Search among films that contain phosphorus for a given ionisation energy

Which of 15 films that contain phosphorus has an ionisation energy within 0.04 eV of 6.05 eV? Candidates are calculated one by one with SCAN in GPAW. The crystal structures were relaxed with PBEsol before these calculations. Earlier calculations provide the band gap of all candidates. They are collected in the table below.

| candidate | crystal structure | film | band gap (eV) |
|---|---|---|---|
| SrInP(001) | – | 9 Å, In at the surface | 0.31 |
| Al2GaAsP2(11-20) | P3m1 | 7.8 Å | 1.47 |
| Ga2AsP(11-20) | R3m | 5.9 Å | 0.46 |
| AlGa2P3(100) | Imm2 | 7.7 Å | 1.55 |
| Ga2SbP(110) | – | 8 Å, Sb at the surface | 0.23 |
| Al3Ga2As3P2(010) | Cm | 4.0 Å | 2.14 |
| GaBP2(11-20) | P3m1 | 7.0 Å | 1.17 |
| GaTlAsP(11-20) | R3m | 6.2 Å | 0.55 |
| AlP(110) | zinc blende | 7.7 Å | 1.73 |
| GaP(110) | zinc blende | 9.6 Å | 1.20 |
| GaIn2P3(100) | I-4m2 | 10.1 Å | 1.18 |
| Al3As2P(010) | Cc | 17.9 Å | 1.24 |
| AlGaSbP(11-20) | P3m1 | 12.3 Å | 0.93 |
| AlGa2As2P(11-20) | P3m1 | 7.9 Å | 1.33 |
| Al2GaAs2P(11-20) | P3m1 | 4.0 Å | 2.15 |

In earlier results for films that contain phosphorus, the band gap and the ionisation energy mostly rise together: a larger band gap comes with a higher ionisation energy. This is used to select candidates.

The first candidate is AlGa2P3(100), with an ionisation energy of 5.79 eV.

The result is too low, so the next candidate has a larger band gap: AlP(110), at 1.73 eV. It gives 6.08 eV.

This is within the tolerance. The search ends after two runs with this crystal.